Target for Al2Ru (Fddd): a band gap of 1.391 eV, within 0.010 eV. I change the strain along [100] under uniaxial stress and calculate each setting with r2SCAN0 in VASP. I used structures relaxed beforehand with r2SCAN. Runs are possible at -2, -1, 0, +1 and +2 % and at no other setting.

Starting at 0 %, I get 1.349 eV.

That falls short of the target. I needed a second point to see the direction and took +1 %: 1.397 eV.

Close enough to 1.391 eV. Search done.

I estimate by interpolation that exactly 1.391 eV lies at about +0.88 %.